The question here is which of 12 crystals of space group Im-3m has a Debye temperature of 686.80 K, within 20.00 K. The Debye temperature is calculated for one candidate at a time with r2SCAN in the unnamed plane-wave code. Each candidate's mean atomic mass is already known and serves as a guide. The values are listed below.

| candidate | mean atomic mass (u) |
|---|---|
| Nb3W5 | 149.74 |
| Y4InCu3 | 82.64 |
| W3MoO12 | 52.47 |
| Y4In3Cu | 95.45 |
| La4MgZn3 | 97.01 |
| Al4RhRu3 | 64.26 |
| Li4MgHg3 | 81.73 |
| Sc4AlRu3 | 63.75 |
| WMo3O12 | 41.48 |
| Al4Rh3Ru | 64.72 |
| Sc4Al3Ru | 45.23 |
| Li4Mg3Bi | 38.71 |

Since, among crystals of space group Im-3m, the Debye temperature has mostly been lower where the mean atomic mass is higher, the workflow takes this into account when choosing the next candidate.

The first candidate is W3MoO12, whose Debye temperature comes out as 635.88 K. Since the result lies below the target, a crystal with a lower mean atomic mass is taken next: WMo3O12, at 41.48 u, which gives 694.73 K. This crystal is therefore the one the search was looking for, and the search ends after two runs.